The question here is at which biaxial strain in the (0001) plane the volume per atom of In3Ni2 (P-3m1) reaches 18.771 Å³, within 0.050 Å³. We answer it with PBE calculations in the unnamed code. Calculations are possible at -2, -1, 0, +1 and +2 %, and at no other settings.

At -2 %, the first calculation comes out at 17.766 Å³.

Running -1 % next gives 18.009 Å³. This setting was chosen because the value was too low and stretching a crystal usually gives it more volume.

A linear estimate from the last two runs suggests +2.1 %. The nearest setting on offer is +2 %, and it gives 18.768 Å³.

The result of 18.768 Å³ at +2 % is within tolerance, and the search ends here after three runs.